The task is to find the strain along [001] under uniaxial stress at which Fe3CoNi8 (P2/m) has a volume per atom of 11.177 Å³, within 0.004 Å³. The calculations use PBE in the unnamed code. Results can be obtained at 0, +0.75, +1.5 and +2.25 % only.

A first calculation at 0 % yields 11.117 Å³. So far the value is too low. It is known that stretching a crystal usually gives it more volume. This points to +0.75 % as the next setting. The result is 11.146 Å³. A linear estimate from the last two runs puts the target at about +1.55 %. The closest setting on offer is +1.5 %. It gives 11.176 Å³. This is within the tolerance. The search ends.